Problem: at which biaxial strain in the (001) plane does the volume per atom of Sr2Pd3PtAs4 (Cm) reach 20.167 Å³, within 0.050 Å³? I answer this with PBE calculations in VASP. For the calculations, I am limited to -2.4, -1.2, 0, +1.2 and +2.4 %.

A first run at 0 % yields 20.693 Å³. -1.2 % is the next setting I try, because the value is too high and stretching a crystal usually gives it more volume. It yields 20.418 Å³. A linear estimate from the last two runs puts the target at about -2.3 %. I use the nearest setting, -2.4 %, and obtain 20.193 Å³. I am now within the tolerance of the target and stop after three runs.